Search over strain along [100] under uniaxial stress for Zn5Te2Se2S (Imm2). Goal: mean nearest-neighbour distance = 2.480 Å within 0.001 Å. Runs: Stillinger-Weber, LAMMPS 22 Jul 2025. Runs are available only at -2.4, -1.6, -0.8 and 0 %.

Initial setting 0 %, result 2.483 Å. The result is too high, and stretching a crystal usually moves its atoms apart. That points to −1.6 %, which was run next and gives 2.476 Å. A line through the last two results gives about −0.69 %. Nearest setting is −0.8 %, result 2.480 Å. The result is close enough to 2.480 Å. Search ends.